### Share of Te replaced by Se as a control parameter for the lattice parameter a of Te (Pm-3m)

The question addressed here is at which share of Te replaced by Se the lattice parameter a of Te (Pm-3m) reaches 3.0587 Å, within 0.0200 Å. It is answered by PBEsol calculations in GPAW 26.7.0. Runs can be performed at 0, 25, 62.5, 75 and 100 % and at no other settings.

The initial run is made at 62.5 % and yields 2.9244 Å.

This is below the target. To establish which way the value changes, a second run is made at 25 %, with the result 3.0575 Å.

The result is within the tolerance, so the search is complete after two runs.